The task is to find a share of Mn replaced by Ni for MnFe (CsCl type). At that share of Mn replaced by Ni, the density of states near the Fermi level should be 1.448 states/eV per atom, within 0.010 states/eV per atom. Calculations with PBEsol in VASP answer this. The settings at which a calculation may be performed are restricted to 0, 6.25, 12.5 and 25 %.

The first result is 1.564 states/eV per atom. It comes from the run at 25 %. An end setting was tried first, and the value was too high. The remaining settings all lie on one side of it. Next comes 6.25 %, which gives 1.403 states/eV per atom. Draw a straight line through the last two results. It meets the target near 11.5 %. The closest setting is 12.5 %, which gives 1.443 states/eV per atom. The target is 1.448 states/eV per atom, and this is within the tolerance. We stop here.